Problem: 14 crystals of three elements are candidates for a quasiparticle mass enhancement of 1.32, within 0.02. We calculate them one by one with PBEsol+DMFT in w2dynamics 1.1.5 on the bands of Quantum ESPRESSO 7.5. All crystal structures had first been relaxed with r2SCAN. The calculations assume a paramagnet at 600 K. Below, maximum lasting d-shell moment for each candidate, taken from earlier calculations.

```
candidate         max. lasting moment of a d shell (μB)
Al4CuMo (I4/mmm)                                   0.00
V6CoRh (Pm-3)                                      0.18
WMo3N4 (P-6m2)                                     0.10
NiSiGe (P4/mmm)                                    0.05
Co2SiGe (P2_1)                                     0.10
HfMoSi (Fmmm)                                      0.12
Ta2RuW (Heusler)                                   0.04
NiPdSn4 (P4/mmm)                                   0.06
NiAsO4 (I4_1md)                                    0.84
NbSiC2 (P6_3mc)                                    0.10
TiAlCu (Imma)                                      0.54
TiCuW (P4/nmm)                                     0.08
Zr3VC4 (Cmmm)                                      0.21
ZrTiSi4 (Amm2)                                     0.08
```

Earlier results for crystals of three elements show that a larger maximum lasting d-shell moment mostly goes with a larger quasiparticle mass enhancement. This guides the choice.

The first candidate is ZrTiSi4, with a quasiparticle mass enhancement of 1.06.

Since the value is too low, V6CoRh follows, its maximum lasting d-shell moment being larger at 0.18 μB. It yields 1.31.

Its value matches 1.32 within the tolerance, so this is the crystal looked for.